**Searching crystals of space group R-3 for a target elastic constant C33**

We look for a crystal with an elastic constant C33 of 322.47 GPa, give or take 10.00 GPa, among 10 crystals of space group R-3. The elastic constant C33 is computed for one candidate after another, with MACE-MPA-0+D3(BJ) in MACE.

We already have the volume per atom for all candidates from earlier calculations. Here they are:

```json
[
  {"candidate": "Ce2AlGaO6", "volume per atom (Å³)": 11.16},
  {"candidate": "ScAl3O6", "volume per atom (Å³)": 10.15},
  {"candidate": "La2SnPbO6", "volume per atom (Å³)": 16.22},
  {"candidate": "ScSiSe3", "volume per atom (Å³)": 23.43},
  {"candidate": "Li2ReCl6", "volume per atom (Å³)": 22.08},
  {"candidate": "LaTaPb2O6", "volume per atom (Å³)": 15.62},
  {"candidate": "Na2TaNbO6", "volume per atom (Å³)": 12.05},
  {"candidate": "GaInO3", "volume per atom (Å³)": 11.34},
  {"candidate": "LaMg2TaO6", "volume per atom (Å³)": 12.93},
  {"candidate": "TaNbAg2O6", "volume per atom (Å³)": 12.31}
]
```

Past results for crystals of space group R-3 point the way: a larger volume per atom has mostly come with a lower elastic constant C33, and the choice follows from that.

The first candidate is Na2TaNbO6, and its elastic constant C33 comes out as 235.16 GPa. That is too low, so a crystal with a smaller volume per atom is next: ScAl3O6, whose volume per atom is 10.15 Å³. It gives 318.26 GPa. This is the crystal we were looking for, so the search stops here.